Calculations with PBEsol, run in the unnamed plane-wave code, are made one candidate at a time to find which of 12 crystals of space group P6_3/mmc that contain nitrogen reaches a Debye temperature of 535.1 K, within 10.0 K. Earlier calculations give the volume per atom for every candidate, as shown in the table.

```
candidate  volume per atom (Å³)
TiMoN2                     9.62
Ti3GaN2                   11.54
TaMoN2                    10.23
Ti3InN2                   12.41
YNbN2                     11.89
MoN                        9.81
CaCuN                     13.01
ZnWN2                      9.74
ZnMoN2                     9.65
Zr2TiN                    16.34
Ti3AlN2                   11.67
ZrHfN2                    11.62
```

The choice here is guided by earlier results for crystals of space group P6_3/mmc that contain nitrogen: a larger volume per atom mostly comes with a lower Debye temperature.

1. For CaCuN, the first candidate, the calculated Debye temperature is 459.2 K.
2. Since the value is too low, we turn to YNbN2, with a smaller volume per atom of 11.89 Å³. The result is 695.2 K.
3. Next comes Ti3InN2, whose volume per atom of 12.41 Å³ is closest to the linear estimate of 12.65 Å³. Its result is 617.9 K.

No match was found. The expected volume per atom lies between 12.41 Å³ and 13.01 Å³, based on the results collected and on the rule that steered the search. None of the candidates not yet tried falls inside this interval. The one that came closest was CaCuN, with 459.2 K.